At which share of Sr replaced by Ba does the band gap of SrSnO3 (I4/mcm) reach 1.34 eV, within 0.06 eV? We answer this with PBE calculations in the unnamed code. Runs can be carried out at 0, 25, 75 and 100 % but not in between or beyond these settings.

Our first run is at 75 % and gives 0.99 eV.
The result lies below the target. To learn which way to go, we add a run at 100 %, which gives 0.48 eV.
We went the wrong way, so the next run goes to 25 % instead. It gives 1.38 eV.
This is close enough to the target of 1.34 eV, within the tolerance, and the search ends after three runs.